Which of 9 crystals of space group R3m that contain bromine has a band gap of 4.6 eV, within 0.1 eV? The band gap is calculated for one candidate at a time, with r2SCAN+rVV10 in VASP 6.6.1. The calculations use structures that had previously been relaxed with PBEsol. For all candidates, the mean atomic mass is known in advance:

| candidate | mean atomic mass (u) |
|---|---|
| K2TeBr3Cl3 | 61.3 |
| Cu2IBr | 83.5 |
| Au2IBr | 150.2 |
| Rb2TeBr3Cl3 | 71.6 |
| Na2TeBr3Cl3 | 57.7 |
| Cs2CdPbBr3Cl3 | 93.1 |
| Li2IBr | 55.2 |
| Cs2TeBr3Cl3 | 82.2 |
| Ag2IBr | 105.6 |

In earlier results for crystals of space group R3m that contain bromine, the mean atomic mass and the band gap mostly move in opposite directions: a higher mean atomic mass goes with a smaller band gap. This is used to select the next candidate.

The search opens with Rb2TeBr3Cl3. Its band gap is 2.4 eV.

Too low. We move to a lower mean atomic mass and take Li2IBr, whose mean atomic mass is 55.2 u. The result is 4.6 eV.

With this value the target of 4.6 eV is met within the tolerance, and this crystal is taken as the one sought.